## Selection of a crystal with a given density from crystals of space group P6/mmm

A density of 3.993 g/cm³, within 0.200 g/cm³, is looked for among 10 crystals of space group P6/mmm. Candidates are calculated singly with PBE in the unnamed code. The mean atomic mass is already known for each candidate and is listed below.

```
candidate	mean atomic mass (u)
Zr5N	78.4
CsH2	45.0
Be2Ir	70.1
Si2Sn3	82.5
Sb5Se	114.6
BaPb4	193.2
Ca2H3	16.6
TaAl5B	46.7
InH	57.9
TeS2F2	45.9
```

For crystals of space group P6/mmm, earlier results indicate that the density is mostly higher when the mean atomic mass is higher. This trend was applied when selecting candidates. The search is started with BaPb4. Its density is found to be 8.332 g/cm³. The result is above the target. Sb5Se, whose mean atomic mass is lower (114.6 u), is calculated next, and 6.501 g/cm³ is obtained. Since the value is too high, a lower mean atomic mass is looked for. Zr5N (78.4 u) is chosen and gives 4.031 g/cm³. With this, the sought crystal is found, and no further candidates were calculated.